Screening crystals that contain germanium by volume per atom

The search covers 14 crystals that contain germanium, looking for a volume per atom of 14.0 Å³ give or take 0.6 Å³. Each candidate is calculated in turn, with rVV10 in the unnamed plane-wave code. The table lists the mean atomic mass of each candidate, which is already known.

```
candidate   structure  mean atomic mass (u)
MgGe3O4          Amm2                    38
GeSnSeS            Pm                    76
Ga3GeSbSe7       P3m1                    80
GeSnTe4         P-3m1                   117
GePb4C3          P3m1                   117
Sr2GeSnF8        P4mm                    43
Si4GeC3           R3m                    28
Ge3PbSe4           Pm                    93
GeSn4C3           R3m                    73
GeSeS            P2/m                    61
ScInGeS4          R3m                    52
GeTe              R3m                   100
In2Ge2O5        P-3m1                    51
Si3GeSn2C6      P-62m                    39
```

Earlier results for crystals that contain germanium show that those with a higher mean atomic mass mostly have a larger volume per atom. This guides the choice here, though the rule is drawn from crystals that contain germanium only.

For Sr2GeSnF8, the first candidate, the volume per atom is 15.4 Å³.

Too high. The next candidate should have a lower mean atomic mass, so MgGe3O4 (38 u) is tried. It gives 15.2 Å³.

Above the target, so the search moves to a lower mean atomic mass. Si4GeC3, with 28 u, gives 13.9 Å³.

Having found the crystal that meets the target, the search stops after three runs.